**Setting the density of Ti3GeO8 (Cm) by variation of biaxial strain in the (100) plane**

The aim is to find the biaxial strain in the (100) plane that brings the density of Ti3GeO8 (Cm) to 4.239 g/cm³, within a tolerance of 0.008 g/cm³. The calculations are carried out with rigid-ion Morse in LAMMPS. Only the settings -3, -1.5, 0, +1.5 and +3 % were available for the calculations.

A first calculation was made at 0 %. It gave 4.291 g/cm³. Since the value so far is too high and stretching a crystal usually lowers its density, the search continued with +3 %. This run gave 4.185 g/cm³. A straight line through the last two runs reaches the target at about +1.5 %. The nearest available setting, +1.5 %, gave 4.244 g/cm³. The result at +1.5 %, 4.244 g/cm³, falls within the tolerance. The target of 4.239 g/cm³ was thus met after three runs.